Here the question is which of 11 crystals of space group P4/nmm gives a transverse speed of sound of 2.599 km/s. A deviation of 0.090 km/s is allowed. The transverse speed of sound is calculated candidate by candidate, using r2SCAN in VASP 6.6.1. We start from known values. Earlier calculations give the mean nearest-neighbour distance of all candidates, listed here.

```
candidate  mean nearest-neighbour distance (Å)
NbSiAs                                  2.6106
NbSiBi                                  2.7437
KCdBi                                   3.2462
ThSbTe                                  3.2420
SrMgSi                                  2.9737
BaMgSi                                  3.0271
ZrSiS                                   2.6112
Mg2Ge                                   2.6968
RbMgBi                                  3.2585
CoSiGe                                  2.3439
ThBrN                                   2.6779
```

Earlier results for crystals of space group P4/nmm show a trend. Those with a larger mean nearest-neighbour distance mostly have a lower transverse speed of sound. This guides the choice. First comes ThSbTe. Its result is 2.019 km/s. The result is below the target. A crystal with a smaller mean nearest-neighbour distance is needed. BaMgSi has a mean nearest-neighbour distance of 3.0271 Å, and it gives 2.637 km/s. This is the crystal we were looking for.